Setting the uniaxial stress of Sr2TaAlO6 (P4/mmm) through the choice of strain along [100] under uniaxial stress

Calculations with PBEsol in VASP 6.6.1 determine at which strain along [100] under uniaxial stress the uniaxial stress of Sr2TaAlO6 (P4/mmm) reaches −1.9 GPa within 0.3 GPa. The accessible settings are limited to -1, -0.5, +0.5 and +1 %.

The calculation at −1 % comes first and gives −3.5 GPa.

As more stretching needs more tensile stress and the result so far is too low, the search moves to −0.5 %, giving −1.7 GPa.

This lies within tolerance, so the search stops after two runs.